**Finding the right biaxial strain in the (001) plane for the density of NbC (rock salt)**

In this part we want to find the biaxial strain in the (001) plane at which the density of NbC (rock salt) reaches 7.64 g/cm³, within 0.01 g/cm³. To answer this we ran calculations with PBE in VASP 6.6.1. The calculations could be done at -0.8, 0, +0.8 and +1.6 % only.

At +1.6 %, the result is 7.54 g/cm³.

Our current value is too low. From physics we expect that stretching a crystal usually lowers its density. Following that, we chose +0.8 %, and it gave 7.64 g/cm³.

That is within the tolerance, so the search stops here.